Search over strain along [100] under uniaxial stress for a given band gap of WBr2O2 (Pmma)

The runs below seek the strain along [100] under uniaxial stress at which WBr2O2 (Pmma) has a band gap of 0.695 eV, within 0.010 eV. All of them were carried out with rev-vdW-DF2 in VASP. Calculations in this data set can be run only at -1, -0.5, 0, +0.5 and +1 %, and no intermediate settings are available.

The first run, at 0 %, gives 0.613 eV.

The result is too low, but one run cannot show which way the setting should change, so the next calculation is done at +1 %. It gives 0.537 eV.

A straight line through the last two runs reaches the target at about −1.08 %. The nearest available setting is −1 %, and the run there gives 0.720 eV.

From a straight line through the previous two points, the target should lie at about −0.73 %. The run at −0.5 %, the closest setting available, returns 0.661 eV.

Between the neighbouring settings −1 % and −0.5 % the result passes the target of 0.695 eV, but neither of them lands within the tolerance, and no setting satisfies the search. The nearest result belongs to −1 %, with 0.720 eV. Interpolating linearly between the two gives an estimate of about −0.79 %.